Which of 11 crystals of space group Pm-3n has a bulk modulus of 195 GPa, within 4 GPa? Calculations with PBE in the unnamed plane-wave code are run for one candidate at a time.

For each candidate, earlier calculations provide the volume per atom. They are summarised below.

| candidate | volume per atom (Å³) |
|---|---|
| Mo3Si | 14.76 |
| Nb3Si | 16.70 |
| Mo3Ge | 15.23 |
| Nb3Bi | 19.39 |
| ZnPd3O4 | 11.87 |
| Nb3Sb | 18.56 |
| Cr3Si | 11.49 |
| Ni3HgO4 | 10.62 |
| Hf3Ge | 20.19 |
| ZnNi3O4 | 9.60 |
| MgNi3O4 | 9.52 |

Earlier results for crystals of space group Pm-3n show that the volume per atom and the bulk modulus mostly move in opposite directions. This trend guides the choice of candidates. Hf3Ge is calculated first. The result is 113 GPa. The result is below the target. Moving to a smaller volume per atom leads to ZnPd3O4, whose volume per atom is 11.87 Å³. The calculation gives 173 GPa. Too low a value calls for a smaller volume per atom. The candidate ZnNi3O4, with 9.60 Å³, is calculated next and gives 197 GPa. This crystal is therefore the one sought, and the search ends.